# Density of Bi4As2Se3 (P-3m1) as a function of strain along [1-100] under uniaxial stress

Using VASP with r2SCAN+D3(BJ), runs for Bi4As2Se3 (P-3m1) at different values of strain along [1-100] under uniaxial stress are made until the density comes within 0.005 g/cm³ of 8.087 g/cm³. We can run at -1.5, -0.75, 0, +0.75 and +1.5 %, with nothing in between.

Run 1, at +0.75 %, comes out at 8.055 g/cm³. With the value too low and the fact that stretching a crystal usually lowers its density, -0.75 % is the next setting to run. It yields 8.101 g/cm³. A straight line through the last two runs reaches the target near -0.29 %. The nearest available setting is 0 %, which gives 8.078 g/cm³. No setting meets the tolerance. -0.75 % and 0 % are neighbours and bracket 8.087 g/cm³, yet both miss. The nearer one is 0 %, with 8.078 g/cm³. Linear interpolation puts the target at roughly -0.29 %.